**Search among crystals that contain sulfur for a given Debye temperature**

The task is to find which of 16 crystals that contain sulfur has a Debye temperature of 369.31 K, within 10.00 K. The Debye temperature is calculated for one candidate at a time with r2SCAN in GPAW. For all candidates, the mean atomic mass is available in advance. The values are as follows.

| candidate | mean atomic mass (u) |
|---|---|
| MgS (zinc blende) | 28 |
| MgS (rock salt) | 28 |
| ZnS (zinc blende) | 49 |
| Be2GaCuS4 (I-42m) | 35 |
| NbS (I4_1md) | 62 |
| Sn3TeSeS (P3m1) | 99 |
| Cd2Hg2SeS3 (Pmm2) | 100 |
| Hg3TeS2 (P3m1) | 132 |
| Zn2InCuS4 (I-42m) | 55 |
| CsAlS2 (C2/c) | 56 |
| Cd4TeSeS2 (P3m1) | 90 |
| Ga2GeS (I-42d) | 61 |
| Hg2SeS (R3m) | 128 |
| AlInS3 (R3c) | 48 |
| ZnHgSeS (Pmm2) | 94 |
| InAgS2 (I-42d) | 72 |

Earlier results for crystals that contain sulfur show that those with a higher mean atomic mass mostly have a lower Debye temperature. This trend guides the choice of candidates here.

First, CsAlS2 was calculated, giving 176.65 K. Too low. Following the rule of thumb, MgS (zinc blende) was chosen next for its lower mean atomic mass of 28 u, and it gave 378.05 K. This identifies the crystal in question, and no further candidates were examined.